This search looks for the pressure that gives Zn3SeS2 (P3m1) a lattice parameter c of 9.446 Å, within 0.010 Å. All runs use PBEsol in VASP. Calculations can be done for 0, 1.5, 3 and 6 GPa and for no other settings.

Run 1, at 1.5 GPa: 9.390 Å.

The result is too low. From physics, pressure usually shortens the lattice parameters. That points to 0 GPa as the next setting. 0 GPa gives 9.450 Å.

This lies within the tolerance. The search ends.